**Tuning the minimum direct gap of HfSi2GeO8 (Imm2) through the biaxial strain in the (001) plane**

To find the biaxial strain in the (001) plane that brings the minimum direct gap of HfSi2GeO8 (Imm2) to 2.748 eV within 0.009 eV, a series of PBEsol calculations was run in GPAW. Calculations are, however, available only at -2, -1, 0, +1 and +2 %, so the answer must be drawn from these settings alone.

The first run, at 0 %, gives 2.662 eV.

This is too low, and a single run does not show in which direction to proceed, so a second run is made at +2 %. It gives 2.575 eV.

Taking the last two results to lie on a straight line gives an estimate of about −2.0 %, and the run is made at the nearest available setting, −2 %. It gives 2.752 eV.

The target of 2.748 eV is thereby met to within the tolerance, and the search stops here.